The target is a mean nearest-neighbour distance of 2.1921 Å, with a tolerance of 0.0200 Å, among 15 crystals that contain zirconium. Each candidate is calculated separately with PBE in VASP 6.6.1.

The mean atomic mass is already known for every candidate and is listed below.

| candidate | structure | mean atomic mass (u) |
|---|---|---|
| ZrHfS4 | Pc | 66.3 |
| ZrNb3Mo2N6 | P3m1 | 53.8 |
| Zr3HfSe8 | Pmm2 | 90.3 |
| ZrHfSe4 | Cmmm | 97.6 |
| ZrAlN | P31m | 44.1 |
| Ba2SrZr3O9 | Amm2 | 52.0 |
| Zr3Ni2PdSi3 | P3m1 | 64.6 |
| Zr2TiSiO8 | I-4m2 | 32.2 |
| ZrTaSi2 | Pmn2_1 | 82.1 |
| Ce3ZrO8 | Pm-3m | 53.3 |
| Ce2ZrO6 | Immm | 51.9 |
| Sr4ZrHfO8 | P2/m | 53.4 |
| ZrVMnOs | F-43m | 96.8 |
| Zr2HfTiS8 | P-42m | 55.4 |
| ZrTa2WC4 | Cmmm | 85.6 |

In earlier results for crystals that contain zirconium, the mean atomic mass and the mean nearest-neighbour distance mostly rise together. A higher mean atomic mass therefore points to a larger mean nearest-neighbour distance, and that guides the choice.

For Ce3ZrO8, the first candidate, the result is 2.2866 Å.

To bring the value down, the next candidate has a lower mean atomic mass: ZrAlN (44.1 u). The result is 2.1291 Å.

A linear estimate from the last two points places the target near a mean atomic mass of 47.8 u. The nearest candidate left is Ce2ZrO6 (51.9 u), which gives 2.2633 Å.

No hit this time. The computed values point to a mean atomic mass between 44.1 u and 51.9 u for the crystal we are after, and no remaining candidate sits in that range. ZrAlN came closest with 2.1291 Å.